# WMoSe4 (P-6m2): minimum direct gap against biaxial strain in the (0001) plane

Target: minimum direct gap of WMoSe4 (P-6m2) equal to 1.281 eV ± 0.008 eV, varying the biaxial strain in the (0001) plane. Method: r2SCAN, run in VASP 6.6.1. The geometries were taken from a prior relaxation with PBE+D3(BJ). The set of permitted settings is restricted to 0, +0.5, +1 and +1.5 %.

A first calculation at 0 % returns 1.433 eV.

With +1 %, the next run gives 1.330 eV. This setting was chosen because the first run, made at the outermost available setting, gave a value above the target, which leaves settings on one side only.

A straight line through the last two runs reaches the target at about +1.48 %. The nearest available setting is +1.5 %, which gives 1.281 eV.

The tolerance is met, and no further runs are needed. The search took three runs.

The table gives every run in order of execution.

| strain (%) | minimum direct gap (eV) |
|---|---|
| 0 | 1.433 |
| 1 | 1.330 |
| 1.5 | 1.281 |